We search 11 crystals of three elements for a mean nearest-neighbour distance of 2.42 Å within 0.04 Å, running PBEsol in VASP 6.6.1 for one candidate after another. For all candidates, the mean atomic mass is known in advance:

| candidate | structure | mean atomic mass (u) |
|---|---|---|
| Sb4TeSe | P-3m1 | 115.60 |
| Ti3GaO6 | R3 | 30.93 |
| TiSi5N8 | Pm | 21.45 |
| Ni4SiGe | P-6 | 55.91 |
| Ni2PdPt2 | Imm2 | 122.79 |
| In7Sb6As | R3m | 114.94 |
| TaNbO5 | Pm | 50.55 |
| Sr2TeO5 | C2/c | 47.85 |
| GaNi3N | Pm-3m | 51.96 |
| Mg3HgSe4 | Pm | 73.67 |
| AlBiO4 | P3_221 | 49.99 |

In earlier results for crystals of three elements, the mean nearest-neighbour distance is mostly larger where the mean atomic mass is higher. The search relies on this within these crystals. Starting with GaNi3N, we obtain a mean nearest-neighbour distance of 2.02 Å. The result is below the target. We move to a higher mean atomic mass and try Mg3HgSe4 (73.67 u), which gives 2.58 Å. A straight line through the two latest results suggests a mean atomic mass of about 67.47 u. The next run is for Ni4SiGe, at 55.91 u, and gives 2.33 Å. The search ends here without a match. The results so far and the search rule put the wanted crystal at a mean atomic mass between 55.91 u and 73.67 u, but none of the untried candidates falls in that range. The closest result was that of Ni4SiGe, at 2.33 Å.